The aim is the pressure at which AlIr (CsCl type) has a density of 13.34 g/cm³ (tolerance 0.02 g/cm³). Runs were done with MACE-MPA-0 in MACE 0.3.16. There are no runs outside 0, 2, 4, 6 and 8 GPa, so intermediate settings cannot be checked.

The initial calculation at 2 GPa gives 13.45 g/cm³. The value so far is too high. Since pressure raises the density, the next setting to try is 0 GPa, which gives 13.35 g/cm³. That is within the tolerance of the target, so the search stops here after two runs.